Finding a match for a specified density among crystals that contain silicon

The goal was to identify which of 11 crystals that contain silicon has a density of 4.1 g/cm³ to within 0.3 g/cm³. For this purpose, the density was calculated with optB86b-vdW in VASP, one candidate after another. The table below gives the known mean atomic mass for every candidate.

| candidate | mean atomic mass (u) |
|---|---|
| Mn3GaCo3Si (P4mm) | 54.9 |
| ZrSiO4 (F-43m) | 30.6 |
| ZrSiC2 (P6_3mc) | 35.8 |
| Pd2Si (antifluorite) | 80.3 |
| YOs2ReSi2 (Cmmm) | 118.6 |
| Ca2SiO4 (I4/mmm) | 24.6 |
| HfNbSi2 (P4/mmm) | 81.9 |
| Si2GeC (P3m1) | 35.2 |
| Ni2ReSi (Heusler) | 82.9 |
| NiPtSi2 (Pmc2_1) | 77.5 |
| CoPtSiGe (Pmn2_1) | 88.7 |

Since earlier results for crystals that contain silicon show that a higher density is mostly found where the mean atomic mass is higher, the search was directed accordingly. The initial calculation, for Ni2ReSi, gives 11.4 g/cm³. This is above the target, so we turned to a crystal with a lower mean atomic mass, namely Ca2SiO4 (24.6 u), which gives 3.8 g/cm³. This candidate is accordingly the crystal in question, which brought the search to an end.